The biaxial strain in the (001) plane at which TiTaAl8Co2 (Imm2) reaches a target volume per atom

At which biaxial strain in the (001) plane does the volume per atom of TiTaAl8Co2 (Imm2) come to 14.98 Å³, within 0.03 Å³? I answered this with calculations using PET-OMat-S in UPET. Only 0, +1, +2 and +3 % can be used as settings.

At 0 %, the first calculation yields 14.60 Å³. The value so far is too low. Since stretching a crystal usually gives it more volume, I moved to +1 %, which gave 14.79 Å³. A straight line through the last two runs reaches the target at about +2.0 %. The nearest available setting is +2 %, which gives 14.96 Å³. This is within the tolerance of the target, so I stopped the search here.